The strain along [100] under uniaxial stress at which the volume per atom of NiPS3 (C2/m) attains 17.787 Å³, within 0.010 Å³, was located by means of PBE+D3(BJ) calculations in VASP. Runs are available at 0, +1, +2 and +3 % and at no other settings.

At 0 %, the initial run gave a value of 17.690 Å³.

The value obtained so far was too low. Since stretching a crystal usually gives it more volume, the next run used +2 %, which gave 17.875 Å³.

A straight line through the last two points reaches the target at about +1.0 %. The nearest available setting is +1 %, which gave 17.784 Å³.

The result is within the tolerance, and no further runs were needed. In total the search took three runs.